Searching crystals of space group Cmmm for a given density

This section searches 13 crystals of space group Cmmm for a density of 5.26 g/cm³, with a tolerance of 0.20 g/cm³. We compute the density of one candidate after another with LDA in VASP 6.6.1. Each candidate comes with a known mean atomic mass, listed here.

```
candidate   mean atomic mass (u)
InWO4                      60.44
In3Ni2Au                  109.80
ZrSi3O8                    25.29
ScHfInCo2                  91.23
TaAlO4                     45.32
Al2W                       79.27
TiSi                       37.98
MnMoO4                     35.81
Sc7AlN8                    28.36
NbV2WO8                    42.22
TiGeO4                     30.75
NbRuW2O8                   57.47
Zr2HfPb3O9                 75.10
```

Earlier calculations on crystals of space group Cmmm reveal a trend: the crystals with a higher mean atomic mass mostly show a higher density as well. The search follows this trend.

We begin with InWO4, which gives 8.50 g/cm³.

Since the result exceeds the target, the next candidate has a lower mean atomic mass. We take Sc7AlN8 (28.36 u) and find 4.44 g/cm³.

The last two results, joined by a straight line, point to a mean atomic mass of about 34.84 u. Of the candidates left, MnMoO4 (35.81 u) comes closest, and its calculation returns 6.13 g/cm³.

A straight line through the last two results puts the target at a mean atomic mass of about 31.97 u. Among the remaining candidates, TiGeO4 comes nearest (30.75 u), and it gives 5.27 g/cm³.

The result meets the target of 5.26 g/cm³, so this crystal is the one sought.